Among 10 crystals with the rutile structure that contain selenium, I wanted one with a lattice parameter c of 3.86 Å, to within 0.03 Å. The lattice parameter c was calculated with PBEsol in VASP for one candidate at a time. The candidates, with their known mean atomic mass:

| candidate | mean atomic mass (u) |
|---|---|
| PbSe2 | 121.7 |
| HfSe2 | 112.1 |
| SnSe2 | 92.2 |
| IrSe2 | 116.7 |
| OsSe2 | 116.1 |
| GeSe2 | 76.9 |
| SiSe2 | 62.0 |
| RuSe2 | 86.3 |
| VSe2 | 69.6 |
| MoSe2 | 84.6 |

I chose the next candidate using a trend from earlier results for crystals with the rutile structure that contain selenium: where the mean atomic mass is higher, the lattice parameter c is mostly larger as well. First candidate: GeSe2, with 3.77 Å. Since the result is below the target, I picked MoSe2, with a higher mean atomic mass of 84.6 u. Its result is 3.30 Å. For MoSe2 the value went the wrong way despite its mean atomic mass. The rule of thumb does not hold every time, and I carried on. To bring the value up I chose IrSe2, with a higher mean atomic mass (116.7 u). It gives 3.91 Å. That is too high, so next is a crystal with a lower mean atomic mass: HfSe2, with 112.1 u. It gives 3.77 Å. A straight line through the last two results puts the target at a mean atomic mass of about 115.1 u. The nearest candidate left is OsSe2 (116.1 u), and it gives 3.87 Å. This crystal fits the target within the tolerance, and I stopped the search after five runs.